Among 8 bismuth-doped crystals, the aim was a change in volume per atom of 2.026 % to within 0.080 %. Each candidate was calculated in turn with r2SCAN in VASP 6.6.1.

Values of distance to the site's neighbours for all candidates were already available from earlier calculations:

```
candidate	crystal structure	defect	mean distance to neighbours (Å)
ZrC	rock salt	Bi-doped, cell of 32 atoms	2.4695
ZnCd3Se2S2	P3m1	Bi-doped, cell of 32 atoms	2.8035
ZrTi2N3	P-3m1	Bi-doped, cell of 24 atoms	2.3681
Si7Ge	R3	Bi-doped, cell of 32 atoms	2.6870
RuO2	Pa-3	Bi-doped, cell of 24 atoms	2.2427
Zr3TiO8	P-43m	Bi-doped, cell of 48 atoms	2.1028
ZrWN2	P-6m2	Bi-doped, cell of 32 atoms	2.2555
IrSn2	fluorite	Bi-doped, cell of 24 atoms	2.8253
```

We relied on a trend seen earlier for bismuth-doped crystals, where those with a larger distance to the site's neighbours mostly had a smaller change in volume per atom. For the first candidate, Bi-doped ZnCd3Se2S2, the change in volume per atom came out as 1.412 %. To bring the value up, we picked Bi-doped Si7Ge, with a smaller distance to the site's neighbours of 2.6870 Å, and obtained 2.039 %. It met the target of 2.026 %, so no further crystals were examined.